# A prescribed density for Ti4C3N (Pm-3m) and the strain along [001] under uniaxial stress required to reach it

For Ti4C3N (Pm-3m), the strain along [001] under uniaxial stress is sought at which the density amounts to 5.19 g/cm³, with a tolerance of 0.01 g/cm³. Calculations with LDA in CP2K 2026.2 serve to find it. The settings open to calculation are restricted to -1.5, 0, +1.5 and +3 %.

The starting point is +1.5 %, for which 5.23 g/cm³ is found. The value obtained so far is too high. Since stretching a crystal usually lowers its density, the next run is made at +3 %, which gives 5.18 g/cm³. This value lies within the tolerance of the target, so the search is concluded after two runs.